Looking through crystals of space group C2/m for the right minimum direct gap

The aim here is to find, among 11 crystals of space group C2/m, one with a minimum direct gap of 1.443 eV to within 0.100 eV. Each candidate gets its own PW91 calculation in SIESTA 5.4.2, one after the other. Here is the formation energy of every candidate, as found in earlier calculations.

```json
[
  {"candidate": "Na5I2Cl3", "formation energy (eV/atom)": -1.747},
  {"candidate": "ScAlSb2O6", "formation energy (eV/atom)": -2.056},
  {"candidate": "Al2O3", "formation energy (eV/atom)": -3.032},
  {"candidate": "Pb6Se5S", "formation energy (eV/atom)": -0.639},
  {"candidate": "Li2Al3AgO6", "formation energy (eV/atom)": -2.436},
  {"candidate": "LiNbO3", "formation energy (eV/atom)": -2.634},
  {"candidate": "Li2Al3AuO6", "formation energy (eV/atom)": -2.392},
  {"candidate": "Ba2GePbF12", "formation energy (eV/atom)": -2.978},
  {"candidate": "Lu2O3", "formation energy (eV/atom)": -3.617},
  {"candidate": "V2Cd2O7", "formation energy (eV/atom)": -2.155},
  {"candidate": "Pb8Se5S3", "formation energy (eV/atom)": -0.642}
]
```

We lean on earlier results for crystals of space group C2/m, in which a higher formation energy mostly goes together with a smaller minimum direct gap. Our first calculation, for Li2Al3AuO6, gives 2.752 eV. Too high. Going to a higher formation energy, we tried ScAlSb2O6 (-2.056 eV/atom) and got 1.440 eV. This is the one we were looking for, found after two runs.